## Which biaxial strain in the (0001) plane gives Si4SnC5 (P3m1) the band gap I want

I wanted the biaxial strain in the (0001) plane at which Si4SnC5 (P3m1) has a band gap of 2.04 eV, to within 0.01 eV. To find it, I ran GFN1-xTB in tblite. The only settings available for runs are -0.75, 0, +0.75 and +1.5 %.

I started at 0 %, which gives 1.96 eV. The value is below the target. To see which direction raises it, I ran −0.75 % next and got 1.89 eV. From a linear estimate over the last two runs, the target should be near +0.86 %. The nearest setting I can use is +0.75 %: 2.03 eV. The target of 2.04 eV is met within the tolerance, and the search stops.